Finding the strain along [001] under uniaxial stress that sets the mean nearest-neighbour distance of FeCoNiPt (Pmmm)

Here the strain along [001] under uniaxial stress is varied until the mean nearest-neighbour distance of FeCoNiPt (Pmmm) lies within 0.001 Å of 2.586 Å. Every run uses PET-OMat-S and the program UPET. We are restricted to the settings -1.6, -0.8, 0, +0.8 and +1.6 %, since runs are possible at these and at no others.

A first calculation at −0.8 % yields 2.578 Å. Since the result is too low and its trend is not yet known, a second calculation is carried out at +0.8 %, giving 2.564 Å. From a linear estimate, about −1.71 % should hit the target. The closest available setting is −1.6 %, and its result is 2.586 Å. This is within the tolerance, so the search stops here.